For GaAlN2 (P3m1), the strain along [0001] under uniaxial stress is sought at which the transverse strain equals −0.166 %, within 0.020 %. Calculations with PET-OMat-S, carried out in UPET, provide the answer. It should be understood that results can be obtained solely at -1.5, -0.75, +0.75 and +1.5 %.

At +1.5 %, the starting point, the result is −0.235 %. The next run uses −0.75 % and gives 0.139 %. This setting was chosen because the value so far was too low, and a crystal that is stretched in one direction usually shrinks across it.

A straight line through the last two runs reaches the target at about +1.08 %. The nearest available setting is +0.75 %, which gives −0.119 %. Between the adjacent settings +0.75 % and +1.5 % the result passes the target of −0.166 %, yet neither falls within the tolerance. Interpolating linearly gives about +1.05 % as the point where the target would be reached. Of the two, +0.75 % comes closest, at −0.119 %.